Solving for the pressure at which TiSnS4 (Imma) reaches a target density

At which pressure does the density of TiSnS4 (Imma) come to 4.092 g/cm³, within 0.020 g/cm³? We answer this with PBEsol calculations in VASP. Only the following settings can be computed: 0, 1, 2, 3 and 4 GPa.

We start at 0 GPa. The result is 3.851 g/cm³. The value so far is too low. We know that pressure raises the density. The next setting is therefore 1 GPa. It gives 3.939 g/cm³. A straight line through the last two runs reaches the target at about 2.7 GPa. The nearest available setting is 3 GPa. It gives 4.098 g/cm³. The target of 4.092 g/cm³ is met within the tolerance. The search stops here.